Calculations with PBE in Quantum ESPRESSO are used to find the pressure for which BiFeO3 (R3c) attains a band gap of 1.045 eV, to within 0.010 eV. The settings considered here are restricted to 0, 2, 4 and 8 GPa.

Starting at 0 GPa, the calculation gives 1.144 eV. Since the result at the outermost setting already exceeded the target, only settings on one side were left. The calculation was then repeated with 4 GPa, which gave 1.039 eV. The target is thus reached within the tolerance, and the search was completed after two runs.